For SiO2 (rutile), we search for the biaxial strain in the (001) plane that gives a volume per atom of 7.80 Å³ within 0.01 Å³. The calculations use BKS in LAMMPS 22 Jul 2025. The available settings are -0.8, 0, +0.8 and +1.6 %, and no others.

Our first run uses 0 % and returns 7.62 Å³. The value so far is too low. Since stretching a crystal usually gives it more volume, the next run moves to +1.6 %, which gives 7.80 Å³. With this value inside the tolerance, no further run is needed.